## Picking one of the crystals of space group P4/nmm to match a product of resistivity and mean free path

Target: product of resistivity and mean free path equal to 9.60 ×10⁻¹⁶ Ω m² within 0.40 ×10⁻¹⁶ Ω m², among 12 crystals of space group P4/nmm. Method PBE, code VASP, one candidate per run.

The volume per atom of each candidate is known from earlier calculations:

```
candidate  volume per atom (Å³)
HfCd                     21.814
ZrCd                     22.218
NiRh                     12.570
CuPt                     13.832
InSn                     28.083
NiRu                     12.439
TaW                      17.086
VW                       14.771
IrRu                     14.149
ZrAg                     20.297
AgRh                     15.876
TiCd                     19.228
```

For crystals of space group P4/nmm, previous results show a trend: larger volume per atom, mostly larger product of resistivity and mean free path. The choice of candidates follows it.

The first run, for ZrCd, gives 12.83 ×10⁻¹⁶ Ω m².

Since the value is too high, a smaller volume per atom is needed. TiCd, with 19.228 Å³, gives 15.07 ×10⁻¹⁶ Ω m².

The rule of thumb fails for TiCd: its result is further from the target, so volume per atom is not all that counts. Since the value is too high, a smaller volume per atom is needed. NiRh, with 12.570 Å³, gives 4.89 ×10⁻¹⁶ Ω m².

Linear estimate from the last two points: volume per atom about 15.650 Å³. Nearest candidate left: AgRh at 15.876 Å³. Result: 9.79 ×10⁻¹⁶ Ω m².

This crystal meets the target within the tolerance. Total: four runs.